Find the biaxial strain in the (110) plane for which the strain normal to the plane of Ba2YNbO6 (Fm-3m) equals −1.0 %, within 0.1 %. The calculations use PBEsol and run in SIESTA. Only the following settings can be computed: -1.5, -0.75, +0.75 and +1.5 %.

At +0.75 %, the first calculation gives −0.5 %. We have a value that is too high. It is known that a crystal that is stretched in a plane usually gets thinner across it. This points to +1.5 % as the next setting. That run gives −1.1 %. The target of −1.0 % is reached within the tolerance. The search ends after two runs. If we interpolate between the runs, the value −1.0 % lies at about +1.375 %.